This section describes a search among 14 crystals that contain sulfur for an effective electron mass of 0.75 mₑ, allowing 0.03 mₑ. Candidates are calculated one at a time with PBE+D3(BJ) in GPAW. The crystal structures used here had been relaxed beforehand with PBEsol.

Earlier calculations provide the minimum direct gap of every candidate. These values are collected in the following table.

| candidate | structure | minimum direct gap (eV) |
|---|---|---|
| MgZn6HgS8 | P3m1 | 1.2 |
| Al2Ag2SeS3 | C2 | 1.7 |
| Zn10TeSe8S | Cm | 1.0 |
| MgZn2CdS4 | P3m1 | 1.7 |
| Zn6CdHgS8 | P3m1 | 0.9 |
| Zn3Sb2S2Cl8 | C2/m | 2.8 |
| Mg6Cd2Se3S5 | P3m1 | 1.4 |
| GaInCu2S4 | I-4 | 0.5 |
| Ga2HgS4 | I-4 | 1.8 |
| LiGaS2 | P-3m1 | 2.2 |
| Zn3As2S2Cl8 | C2/m | 2.4 |
| Zn6BeHgS8 | P3m1 | 1.3 |
| AlGaCu2S4 | I-4 | 1.3 |
| AlGa2InS6 | R3 | 1.2 |

We know from earlier results that, within crystals that contain sulfur, a larger minimum direct gap usually comes with a larger effective electron mass, and we let this guide the choice.

1. For MgZn6HgS8, the first candidate, the calculation yields 0.19 mₑ.
2. This is too low, so the next candidate should have a larger minimum direct gap. We take LiGaS2, with a minimum direct gap of 2.2 eV, and obtain 0.41 mₑ.
3. The result lies below the target, and we therefore turn to a crystal with a larger minimum direct gap: Zn3Sb2S2Cl8, whose minimum direct gap is 2.8 eV. It gives 0.75 mₑ.

With this value inside the tolerance, the search is complete after three runs, and this crystal is the one sought.